The task: find the biaxial strain in the (001) plane at which TiAlCoPt (Pmmm) has a maximum atomic spin moment of 0.870 μB, within 0.005 μB. We use PBEsol in FLEUR MaX-R8.1 for each run. The crystal structures were relaxed beforehand with a different method, PBE. The calculations can be done at -2.4, -1.6, -0.8 and 0 %. No other settings are available.

The first try is at -2.4 %, and it gives 0.776 μB. Since the first setting was at the end of the list and gave a value that is too low, the remaining settings all lie on one side. We take -0.8 %. The result is 0.844 μB. From the last two runs, a linear estimate puts the target at about -0.19 %. We take 0 %, the closest available. It gives 0.867 μB. That falls within the tolerance. We are done after three runs.